The biaxial strain in the (001) plane at which the band gap of CsF (rock salt) reaches 5.20 eV, within 0.01 eV, is sought here by calculations with PBEsol in GPAW. The settings considered here are restricted to 0, +1, +2 and +3 %.

A first calculation at 0 % gives 5.37 eV.

Since the result at the outermost setting already exceeded the target, only settings on one side were left. The calculation was then repeated with +2 %, which gave 5.20 eV.

The target is thus reached within the tolerance, and the search was completed after two runs.